# Finding the biaxial strain in the (001) plane that gives Ni3PtSiGe3 (Pm) a chosen volume per atom

The question here is at which biaxial strain in the (001) plane the volume per atom of Ni3PtSiGe3 (Pm) reaches 13.415 Å³, within 0.010 Å³. We answer it with calculations using PBEsol in VASP. Results can be looked up for the settings -2.4, -1.6, -0.8 and 0 %, but not for any intermediate setting.

The first run, at -2.4 %, gives 13.332 Å³. We know that stretching a crystal usually gives it more volume. With the value too low, the next run uses -1.6 % and gives 13.418 Å³. That is close enough to the target of 13.415 Å³, and the search ends after two runs.